At which pressure does the volume per atom of Al2GaAs2P (P3m1) come to 21.77 Å³, within 0.03 Å³? This is determined with SevenNet-0+D3(BJ) in SevenNet 0.13.0. Runs exist for 0, 0.5, 1 and 2 GPa and for no other setting.

Starting at 1 GPa, the result is 21.61 Å³. The result is too low. It is known that pressure lowers the volume per atom, which points to 0 GPa. The run at 0 GPa gives 21.88 Å³. From a straight line through the last two results, the target lies at about 0.41 GPa. We run at 0.5 GPa, the nearest setting available, and obtain 21.75 Å³. This meets the target within tolerance, which ends the search.